Using vdW-DF-C09 in SIESTA, we look through 10 crystals that contain selenium one by one for a density of 4.8 g/cm³, within 0.1 g/cm³.

The mean atomic mass of all candidates is already available, as shown in the following table.

\begin{tabular}{lrr}
\hline
candidate & structure & mean atomic mass (u) \\
\hline
ZrPtSe2S2 & C2/m & 84.73 \\
CsKCdSe2 & P-4m2 & 88.47 \\
SnPb4TeSe4 & R3m & 139.10 \\
Sc2GeSb2Se7 & P-3m1 & 79.90 \\
ScSb3Te5Se & Pm & 112.72 \\
InBiTeSe2 & R3m & 121.87 \\
K2Se & antifluorite & 52.39 \\
PbSe & rock salt & 143.09 \\
CaSn3Se2S2 & P4/mmm & 77.28 \\
NiGeP2Se6 & C2 & 66.71 \\
\hline
\end{tabular}

In earlier work on crystals that contain selenium, the density has generally been higher where the mean atomic mass is higher, so we pick candidates with that in mind. We start with ZrPtSe2S2, which gives 6.7 g/cm³. The result is too high. Choosing a lower mean atomic mass, we take K2Se, whose mean atomic mass is 52.39 u, and get 2.4 g/cm³. The linear estimate from the last two results is a mean atomic mass of about 70.44 u. The closest remaining candidate is NiGeP2Se6, at 66.71 u, which gives 4.8 g/cm³. This is the crystal in question, found after three runs.